This entry follows a search through 13 crystals of two elements for a Debye temperature of 463.38 K, within 9.00 K. Each candidate is calculated in turn with MEAM, using LAMMPS 22 Jul 2025.

We already have the mean atomic mass for all candidates, as shown here:

| candidate | structure | mean atomic mass (u) |
|---|---|---|
| CoNi2 | C2/m | 58.8 |
| AlPt | R-3m | 111.0 |
| FeCo | CsCl type | 57.4 |
| CoCu | Imma | 61.2 |
| CoCu5 | P2/m | 62.8 |
| Al3Co | Cu3Au type | 35.0 |
| AlN | wurtzite | 20.5 |
| CoCu | Amm2 | 61.2 |
| Co2Cu | CdI2 type | 60.5 |
| Ni5Pt | C2/m | 81.4 |
| Ni4Pt3 | C2/m | 117.1 |
| CoCu2 | P-3m1 | 62.0 |
| AlPt | P2_13 | 111.0 |

Since earlier results for crystals of two elements show a higher mean atomic mass mostly going with a lower Debye temperature, the search follows that pattern when choosing candidates.

1. We start with CoCu5, which gives 367.47 K.
2. The result is below the target, so the next candidate should have a lower mean atomic mass. Al3Co, with 35.0 u, comes out at 521.39 K.
3. Too high. We move to a higher mean atomic mass and try FeCo (57.4 u), which gives 469.47 K.

That matches the target of 463.38 K, so the search ends here.